Solution: picking one of the germanium-doped crystals with a set maximum gap near the Fermi level

Problem: which of 12 germanium-doped crystals has a maximum gap near the Fermi level of 3.1 eV, within 0.1 eV? The maximum gap near the Fermi level is calculated with r2SCAN in VASP 6.6.1, one candidate at a time.

Known distances to the site's neighbours of the candidates, from earlier calculations, are listed below.

```
candidate	crystal structure	defect	mean distance to neighbours (Å)
B3As2P	Imm2	Ge-doped, cell of 30 atoms	2.08
HfSiO4	I4_1/amd	Ge-doped, cell of 36 atoms	2.09
GaInAsP	R3m	Ge-doped, cell of 32 atoms	2.44
Hf3N4	I-43d	Ge-doped, cell of 28 atoms	2.55
YAlO3	R32	Ge-doped, cell of 40 atoms	2.12
LiZnPS4	I-4	Ge-doped, cell of 35 atoms	2.20
In3AsP2	Pmm2	Ge-doped, cell of 24 atoms	2.61
Si	diamond	Ge-doped, cell of 54 atoms	2.39
Zn2SiO4	I-42d	Ge-doped, cell of 28 atoms	1.76
Na3AsSe3	R3c	Ge-doped, cell of 28 atoms	2.39
AlGa3Sb4	P-43m	Ge-doped, cell of 32 atoms	2.72
CdTe	zinc blende	Ge-doped, cell of 32 atoms	2.90
```

Guide for the choice: in earlier results for germanium-doped crystals, the maximum gap near the Fermi level is mostly smaller where the distance to the site's neighbours is larger.

1. The search begins with Ge-doped CdTe, which gives 0.9 eV.
2. The result lies below the target, so Ge-doped YAlO3, whose distance to the site's neighbours is smaller at 2.12 Å, is tried. It gives 2.1 eV.
3. Below the target: a smaller distance to the site's neighbours is needed, and Ge-doped Zn2SiO4, at 1.76 Å, gives 3.1 eV.

That matches the target of 3.1 eV, and the search stops after three runs.